**A scan over the biaxial strain in the (001) plane to reach a wanted density for WMo3Te7Se (Pm)**

Our aim is a density of 7.837 g/cm³ for WMo3Te7Se (Pm), within 0.010 g/cm³. The setting to vary is the biaxial strain in the (001) plane, and each run is an r2SCAN+D3(BJ) calculation in VASP. Runs can be done at 0, +0.8, +1.6 and +2.4 %, but not at any setting in between or beyond.

At 0 %, the first result is 7.933 g/cm³.

The current result is too high. Given that stretching a crystal usually lowers its density, the setting +0.8 % is the sensible next step, and it yields 7.908 g/cm³.

From a straight line through the two latest results, the target should be reached at about +3.07 %. Running at +2.4 %, the nearest option, gives 7.808 g/cm³.

A straight line through the last two runs reaches the target at about +1.94 %. The nearest available setting is +1.6 %, which gives 7.862 g/cm³.

None of the available settings works. The target of 7.837 g/cm³ falls between the results for the neighbours +1.6 % and +2.4 %, and both miss by more than the tolerance. Of the two, +1.6 % comes closest with 7.862 g/cm³. A straight line between the results suggests about +1.97 %.